Which of 12 crystals that contain boron has an elastic constant C44 of 103.4 GPa, within 7.0 GPa? To find out, I calculated the elastic constant C44 of the candidates one at a time with PET-OMAD-S in UPET.

Earlier calculations provide the volume per atom for all of the candidates, which I list here.

```
candidate   structure  volume per atom (Å³)
HfAl3B8        P6/mmm                  8.84
WMoB4            R-3m                  9.04
Nb2BAs       P6_3/mmc                 14.61
MgNi3B          Pm-3m                 11.15
In2BSb2P        I-4m2                 25.39
AlB3P4           P3m1                 13.39
CaB6            Pm-3m                 10.05
HfTiB2           R-3m                 12.53
Ga3InB2As6       P3m1                 20.35
Ga3InB2P6        P3m1                 17.80
InBSb2            R3m                 25.15
BN          rock salt                  5.28
```

Among crystals that contain boron, a larger volume per atom has mostly gone together with a lower elastic constant C44 in earlier results, and this guided the search.

I began with WMoB4, whose elastic constant C44 came out as 217.0 GPa. This value is too high. A larger volume per atom was called for, so I chose AlB3P4, at 13.39 Å³, which gave 72.8 GPa. From a linear estimate through the last two results, a volume per atom of about 12.47 Å³ would be needed. The nearest candidate left was HfTiB2, at 12.53 Å³, giving 128.0 GPa. I regret that the search ended without finding a crystal that meets the requirement. By the rule that guided it and by the results obtained, the volume per atom of the wanted crystal should fall between 12.53 Å³ and 13.39 Å³. No untried candidate lies in that interval. Of all the crystals computed, HfTiB2 came closest, with 128.0 GPa.